# Which of the crystals that contain nitrogen has the wanted band gap

Using VASP 6.6.1 with r2SCAN+rVV10, the band gap is calculated for one of 10 crystals that contain nitrogen after another, until one comes within 0.1 eV of 3.5 eV. Each crystal structure had first been relaxed with PBEsol, and these calculations build on that. To guide the choice, the mean atomic mass is known for all candidates:

```
candidate   structure  mean atomic mass (u)
TaN         rock salt                 97.48
Si3Ge2PbN8         Pm                 39.20
TiNb3N4         Pm-3m                 47.83
TiTaCN            R3m                 63.71
Si3Ge3N8           C2                 29.59
Y2Al3GaN6          P1                 34.38
GaN         rock salt                 41.87
Ca2N             R-3m                 31.39
Ga6As3PN2          P1                 58.51
Sc3AlGaN5          Cm                 30.16
```

In earlier results for crystals that contain nitrogen, the ones with a higher mean atomic mass mostly had a smaller band gap. This serves as a guide for the search.

The first crystal calculated is Y2Al3GaN6. Its band gap is 2.7 eV. Since the result is below the target, a crystal with a lower mean atomic mass comes next. Si3Ge3N8, at 29.59 u, gives 3.5 eV. So this is the crystal in question, and the search stops after two runs.